At which pressure does the density of WMoS4 (P-6m2) reach 6.664 g/cm³, within 0.010 g/cm³? We answer this with PBE+D3(BJ) calculations in VASP 6.6.1. The setting must come from the list 0, 0.5, 1 and 1.5 GPa, as these are the only values at which a run is possible.

The search opens with a run at 0.5 GPa. It yields 6.574 g/cm³. So far the value is too low. Given that pressure raises the density, the search turns to 1 GPa, where the calculation yields 6.630 g/cm³. A linear estimate from the last two runs places the target near 1.30 GPa. We run at 1.5 GPa, the closest available setting, and obtain 6.683 g/cm³. No available setting meets the target of 6.664 g/cm³. It lies between the results for the neighbouring settings 1 GPa and 1.5 GPa, but both miss the tolerance. The search reports 1.5 GPa as the closest, with 6.683 g/cm³, and a linear interpolation places the target at about 1.32 GPa.